**The biaxial strain in the (010) plane needed for a given band gap of SiGe (Cc)**

For SiGe (Cc), the question is which biaxial strain in the (010) plane gives a band gap of 0.29 eV, with a tolerance of 0.04 eV. The runs use PBE in VASP 6.6.1. Structural relaxation was done beforehand with PBEsol, a different method from that of the calculations themselves. Calculations are available only at -3, -2, -1 and 0 %.

The search begins at 0 %, which gives 0.52 eV.

The search began at the end of the range of settings, where the result came out too high. This leaves settings on one side only. With −2 % the calculation gives 0.22 eV.

The runs at −2 % and 0 % lie on either side of the target, so −1 %, between them, is tried. It gives 0.40 eV.

No available setting meets the target of 0.29 eV. Its value lies between the results for the neighbouring settings −2 % and −1 %, but both miss the tolerance. The nearest is −2 %, at 0.22 eV, and a linear interpolation places the target at about −1.6 %.